**Effect of biaxial strain in the (001) plane on the mean nearest-neighbour distance of KAl2TlF8 (Cmmm)**

The question is at which biaxial strain in the (001) plane the mean nearest-neighbour distance of KAl2TlF8 (Cmmm) reaches 1.999 Å, within 0.001 Å. We answer it with PET-OMat-S calculations in UPET 0.3.1. Keep in mind that the calculations are available at -1, 0, +1 and +2 % and at no other settings.

We start at 0 %. This gives 2.003 Å. The current value is too high, and stretching a crystal usually moves its atoms apart. This points to -1 % as the next setting. The run gives 1.999 Å. This falls inside the tolerance, so no further runs are needed. In total the search took two runs.